### Finding the strain along [0001] under uniaxial stress that gives Sn3N4 (P6_3/m) a set volume per atom

At which strain along [0001] under uniaxial stress does Sn3N4 (P6_3/m) reach a volume per atom of 17.24 Å³, within 0.02 Å³? PBE calculations in CP2K answer this. The search is restricted to the settings -2, -1, 0, +1 and +2 %.

The run at 0 % comes out at 17.42 Å³. Value too high. Since stretching a crystal usually gives it more volume, next: -2 %, giving 17.23 Å³.

This lies within the tolerance. Done after two runs. An interpolation between the runs gives about -1.89 % for exactly 17.24 Å³.